Picking one of the crystals that contain magnesium by its elastic constant C44

The question was which of 12 crystals that contain magnesium had an elastic constant C44 of 45.88 GPa, within 1.00 GPa. We calculated the elastic constant C44 one candidate at a time, with PET-OMAD-S+D3(BJ) in UPET 0.3.1. The mean nearest-neighbour distance of every candidate was already known from earlier calculations. Here they are.

```
candidate   structure  mean nearest-neighbour distance (Å)
MgZn2SeS2       I-4m2                                 2.35
Mg4AsBr5        P-62m                                 2.59
Mg2SeS          P-4m2                                 2.46
MgSnN2            R3m                                 2.03
Mg4SiSn3N8       P3m1                                 1.93
MgCl2       CdI2 type                                 2.48
Mg5TeSe4         I4/m                                 2.65
Mg6TeSe3S2       P3m1                                 2.50
Mg2ZnCdTe4       P3m1                                 2.70
MgZn5Te3S3       P3m1                                 2.43
MgCdPI           P3m1                                 2.54
Mg4Si3SnN8       P3m1                                 1.82
```

The choice followed earlier results for crystals that contain magnesium. In these, the elastic constant C44 was mostly lower where the mean nearest-neighbour distance was larger.

We started with Mg2SeS. It gave 19.39 GPa. The value fell short, so we moved to a smaller mean nearest-neighbour distance. MgSnN2, at 2.03 Å, gave 45.20 GPa. The crystal matched the target. We stopped here.